**Crystals of space group R-3m: which one has the wanted linear thermal expansion coefficient at 300 K**

This search covers 11 crystals of space group R-3m. The goal is a linear thermal expansion coefficient at 300 K of 8.75 ×10⁻⁶/K, within 0.50 ×10⁻⁶/K. Each candidate is calculated in turn with PET-OMAD-S in UPET 0.3.1. Earlier calculations give the bulk modulus for every candidate. They are listed here.

| candidate | bulk modulus (GPa) |
|---|---|
| Nb2MoB6 | 256 |
| KYTe2 | 29 |
| Zr2NbB6 | 223 |
| CdPb3Te4 | 43 |
| Y2MgB6 | 150 |
| CaHgO2 | 74 |
| Zr2TaB6 | 230 |
| YMg2B6 | 155 |
| Bi | 34 |
| Zr2VB6 | 242 |
| NaScSe2 | 45 |

The choice of candidate relies on earlier results for crystals of space group R-3m. In those results, the linear thermal expansion coefficient at 300 K is mostly smaller where the bulk modulus is higher.

1. Candidate one is Y2MgB6. Its calculated linear thermal expansion coefficient at 300 K is 7.51 ×10⁻⁶/K.
2. This is too low. So a crystal with a lower bulk modulus is next: CaHgO2, with 74 GPa. It gives 8.66 ×10⁻⁶/K.

This crystal is the one that was searched for.